## Biaxial strain in the (001) plane and the mean nearest-neighbour distance of Lu2NbAlO7 (Cm)

Target: a mean nearest-neighbour distance of 1.892 Å ± 0.001 Å for Lu2NbAlO7 (Cm), by adjusting the biaxial strain in the (001) plane. Calculations: MACE-MPA-0, MACE. The calculations can be run at -0.8, 0, +0.8 and +1.6 % and at no other settings.

A first run at +1.6 % yields 1.901 Å. The current result is too high, and stretching a crystal usually moves its atoms apart. The search therefore moves to 0 % and obtains 1.895 Å. From a linear estimate the target lies at about -0.80 %. Running at the nearest setting, -0.8 %, yields 1.892 Å. This matches the target of 1.892 Å within tolerance. The search stops after three runs.

The runs discussed on this page are summarised in the table below, in the order they were made.

| strain (%) | mean nearest-neighbour distance (Å) |
|---|---|
| 1.6 | 1.901 |
| 0 | 1.895 |
| -0.8 | 1.892 |